A Young's modulus of 97.22 GPa, within 2.00 GPa, is the target for a search among 11 crystals that contain cadmium. The calculations use PBE in the unnamed code, one candidate after another.

Each candidate's volume per atom, as found in earlier calculations, appears in the table below.

```
candidate     structure  volume per atom (Å³)
Cd2SnSe3          P-3m1                24.939
Zn2Cd2SeS3         P3m1                23.851
ZnCdO2           P4/mmm                12.043
ZnCdSeS            P3m1                24.722
CdTe           wurtzite                36.269
Zn3CdSeS3          Amm2                22.398
Cd2Hg3Te3Se2         Cm                33.928
MgZnCdTe3          P3m1                33.368
ZnCdP4             F222                20.865
ZnCdSn2O6            R3                12.681
Cd4Te2SeS          P2/m                25.397
```

For crystals that contain cadmium, earlier results link a larger volume per atom to a lower Young's modulus in most cases. The choice of the next candidate follows this trend.

1. The calculation for Cd2Hg3Te3Se2 comes first and yields 36.12 GPa.
2. The result is too low. A crystal with a smaller volume per atom follows, ZnCdP4 at 20.865 Å³, and gives 76.78 GPa.
3. A linear estimate from the last two results points to a volume per atom of about 14.298 Å³. The closest remaining candidate is ZnCdSn2O6, at 12.681 Å³, which gives 97.68 GPa.

This is the crystal that was looked for, and the search stops here.